## Crystals that contain zirconium screened by maximum zone-centre phonon frequency without LO shift

The task is to find, among 13 crystals that contain zirconium, one with a maximum zone-centre phonon frequency without LO shift of 155 cm⁻¹, within 20 cm⁻¹. Candidates are calculated one after another with PET-OMAD-S in UPET 0.3.1.

From earlier calculations we already know the bulk modulus of every candidate, as the following table shows.

| candidate | structure | bulk modulus (GPa) |
|---|---|---|
| ZrTaSi | Fmmm | 152.82 |
| BaZrAg2Sb4 | P4mm | 59.26 |
| ZrCoAs | half-Heusler | 149.56 |
| ZrNbWC3 | P3m1 | 282.29 |
| ZrW3N4 | Pm-3m | 372.45 |
| ZrPt3 | Cu3Au type | 218.94 |
| ZrSi2GeO8 | Pm | 245.85 |
| Zr2HfTi3N6 | C2/m | 262.52 |
| ZrMoN2 | R-3m | 281.87 |
| ZrPtSi2 | Pmc2_1 | 145.66 |
| ZrTiSn2S8 | C2/m | 38.74 |
| Zr3Hf3WN7 | I4mm | 260.69 |
| ZrMoCN | P4/mmm | 254.04 |

Earlier results for crystals that contain zirconium show that those with a higher bulk modulus mostly have a higher maximum zone-centre phonon frequency without LO shift, and we use this to guide the choice. The search begins with ZrMoN2, for which the maximum zone-centre phonon frequency without LO shift is 559 cm⁻¹. The result is too high. Going to a lower bulk modulus leads us to BaZrAg2Sb4 (bulk modulus 59.26 GPa), with a result of 162 cm⁻¹. The result is within the tolerance, so this is the crystal we were looking for.